The task: among 13 films with (010) faces, find one with an electron affinity of 4.09 eV, within 0.10 eV. Each candidate is calculated in turn with PBE0@PBE in GPAW 26.7.0. The structures were relaxed beforehand with PBEsol, a different method.

Earlier calculations give the band gap of each candidate. The table lists them.

```
candidate         crystal structure    film  band gap (eV)
GaAlAs2(010)                 Pmc2_1  20.8 Å           2.50
Mg2SnO4(010)                   Pbam   4.9 Å           5.36
ZrO2(010)                      Pnma   3.4 Å           7.11
Rb2S(010)                      Pnma   5.0 Å           2.65
Ga5SbAs2P2(010)                  Cm   8.0 Å           2.30
Zn2Cd2TeSe3(010)                 Cm   6.3 Å           3.35
AlGa2N3(010)                   Immm   6.2 Å           2.33
MgSiN2(010)                  Pna2_1  16.2 Å           5.08
LiAsSe2(010)                     Cc  13.5 Å           1.73
HfO2(010)                    P2_1/c  10.3 Å           4.01
MgGeN2(010)                  Pna2_1  10.0 Å           4.15
MgZn2CdTe4(010)                  Cm   4.4 Å           3.84
SnS(010)                       Pnma  10.0 Å           1.81
```

The choice is guided by earlier results. In films with (010) faces, a larger band gap mostly comes with a smaller electron affinity.

The search begins with AlGa2N3(010). It gives 3.29 eV.

This falls short. A smaller band gap should help, so SnS(010) is tried. Its band gap is 1.81 eV, its result 3.78 eV.

The value is below the target. Next is LiAsSe2(010), with a smaller band gap of 1.73 eV. It gives 4.09 eV.

That is close enough to 4.09 eV. The search ends after three runs.